At which share of B replaced by Ga does the density of BP (zinc blende) come to 3.821 g/cm³, within 0.060 g/cm³? Calculations with PBEsol in VASP answer this. No values are stored for settings other than 0, 25, 50, 75 and 100 %.

Starting at 25 % gives a value of 3.476 g/cm³.

This is too low, and one run does not show which way to go, so a second run follows at 50 %. It gives 3.824 g/cm³.

This is within the tolerance, so the search ends here.